# Picking a crystal by its minimum direct gap from crystals of space group Pm that contain sulfur

Among 8 crystals of space group Pm that contain sulfur, we want one whose minimum direct gap comes to 0.72 eV, within 0.04 eV. The calculations use LDA in GPAW 26.7.0, one candidate at a time.

For every candidate, the mean atomic mass is known in advance:

| candidate | mean atomic mass (u) |
|---|---|
| Mg3Zn2Cd3S8 | 49.8 |
| Cd8Se3S5 | 81.0 |
| Zn5CdHg2S8 | 68.6 |
| Zn5Hg3S8 | 74.1 |
| Cd8Se7S | 92.8 |
| WMoS4 | 68.0 |
| Mg3Cd4HgS8 | 61.2 |
| HfPtSe2S2 | 99.3 |

To choose well, we use what earlier results show for crystals of space group Pm that contain sulfur, namely that a higher mean atomic mass mostly comes with a smaller minimum direct gap.

For Mg3Zn2Cd3S8, the first one we try, the minimum direct gap is 1.82 eV. We are above the target, which points to a higher mean atomic mass. The next candidate is Cd8Se3S5, with a mean atomic mass of 81.0 u, and it gives 0.65 eV. A linear estimate based on the last two results points to a mean atomic mass of about 79.1 u. We pick Zn5Hg3S8, whose mean atomic mass of 74.1 u is nearest among the remaining crystals, and get 0.71 eV. That is the crystal we wanted. The search ends here.